# The volume per atom of ZrFe6Ge6 (P6/mmm) as a function of share of Ge replaced by Si

At which share of Ge replaced by Si does the volume per atom of ZrFe6Ge6 (P6/mmm) reach 13.03 Å³, within 0.04 Å³? We answer this with PBEsol calculations in GPAW. The choice of settings is limited to 0, 16.7, 50, 83.3 and 100 %.

A first run at 16.7 % returns 12.92 Å³. The result falls short of the target. A second run at 50 % is needed to see the trend, and it yields 12.59 Å³. A straight line through the last two points hits the target at about 6 %. At 0 %, the closest available, we obtain 13.11 Å³. Both neighbouring settings, 0 % and 16.7 %, miss the tolerance, although the target of 13.03 Å³ lies between their results. The search therefore reports 0 % as the closest, with 13.11 Å³. Interpolating linearly between the two results gives an estimate of about 7 %.